The task is to find which of 11 crystals of three elements has an effective hole mass of 0.5 mₑ, within 0.1 mₑ. We shall calculate the effective hole mass with revTPSS in VASP, taking one candidate after another. Note for beginners: the structures were not relaxed with the same method. That step was done beforehand with r2SCAN. Earlier calculations give the minimum direct gap for every candidate, as shown here.

```
candidate  structure  minimum direct gap (eV)
In3AsP2         Imm2                     0.36
Zr3Si3N8          R3                     2.49
Sc2Hg3Sb4      P-43m                     0.61
Zn5Te4Se         R3m                     0.89
Na2Hf3Cl8        R3m                     0.43
Zn2TeSe        I-42d                     1.38
HfTi3O8         C2/m                     2.05
SrMgSe2       P4/mmm                     1.17
HfSn3O8         C2/m                     2.13
Na3BN2        P2_1/c                     1.97
Ge2PN3          P2_1                     1.57
```

Earlier results for crystals of three elements show that those with a larger minimum direct gap mostly have a larger effective hole mass. We use this to guide our choice. We start with Na3BN2, whose effective hole mass comes out as 3.2 mₑ. The result is above the target, so the next candidate should have a smaller minimum direct gap. We choose In3AsP2, with 0.36 eV, and get 0.1 mₑ. The last two results define a straight line that reaches the target at a minimum direct gap of about 0.57 eV. Sc2Hg3Sb4, with 0.61 eV, is the closest of the remaining crystals, and it gives 0.1 mₑ. That falls short of the target, so we choose a candidate with a larger minimum direct gap, namely Zn5Te4Se at 0.89 eV. The calculation gives 0.2 mₑ. If we draw a straight line through the last two results, the target falls at a minimum direct gap of roughly 1.73 eV. The closest remaining candidate is Ge2PN3 (1.57 eV), which gives 0.5 mₑ. That is close enough to the target of 0.5 mₑ, so the search ends with this crystal.